# Search for the share of Te replaced by As that yields a target maximum gap near the Fermi level in Ga3Te2Se (Cm)

A target maximum gap near the Fermi level of 0.689 eV for Ga3Te2Se (Cm), within 0.009 eV, is approached by varying the share of Te replaced by As, with each run computed using PBE+D3(BJ) in GPAW. Only the settings 0, 8.33, 12.5 and 25 % were accessible to the calculations.

The search is started at 8.33 %, where 0.620 eV is obtained. The result is too low. Since a single run does not indicate which direction to take, a further calculation at 0 % is made, yielding 0.684 eV. The result falls within the tolerance, and the search was terminated at this point.